At which pressure does the minimum direct gap of YAlInN3 (I4mm) reach 0.97 eV? We allow a tolerance of 0.01 eV and find the answer with PBEsol calculations in VASP. To answer this, we work with a short list of settings: 0, 2.5, 5, 7.5 and 10 GPa. No other settings can be used for the runs.

We begin at 0 GPa. This first run gives 1.00 eV. With 5 GPa, the next run gives 0.94 eV. We chose this setting because the first run, made at one end of the range, gave a value that was too high, which leaves only the settings on one side.

If we draw a straight line through the last two results, it meets the target at roughly 2.5 GPa. We take the closest available setting, 2.5 GPa, and get 0.97 eV. This is close enough to the target of 0.97 eV, so the search ends after three runs.